The question addressed was at which biaxial strain in the (0001) plane the minimum direct gap of In4Se3S (P3m1) attains 0.55 eV, within 0.03 eV. It was answered by PBE+D3(BJ) calculations performed with VASP. No runs can be carried out except at -2, -1, 0 and +1 %.

The first run, at 0 %, gave 0.37 eV. The first value lies below the target. To establish which way to proceed, a second run was carried out at +1 %. The result was 0.20 eV. The last two results, joined by a straight line, place the target at about −1.1 %. At −1 %, the nearest setting available, 0.55 eV was obtained. This lies within the tolerance, and the search is ended.

The complete sequence of runs is given in the following table.

| strain (%) | minimum direct gap (eV) |
|---|---|
| 0 | 0.37 |
| 1 | 0.20 |
| −1 | 0.55 |